This search seeks the strain along [010] under uniaxial stress for which the band gap of CaGe2O5 (P-1) equals 2.414 eV within 0.001 eV. All runs are PBE calculations in VASP 6.6.1. Only the settings -1.5, 0, +1.5 and +3 % are available for calculation.

Starting at 0 %, the result is 2.412 eV.
The result is below the target. A second run at +1.5 % is needed to find the direction. It gives 2.367 eV.
This step went the wrong way. At −1.5 %, on the opposite side, the result is 2.414 eV.
This is within the tolerance. The search is complete.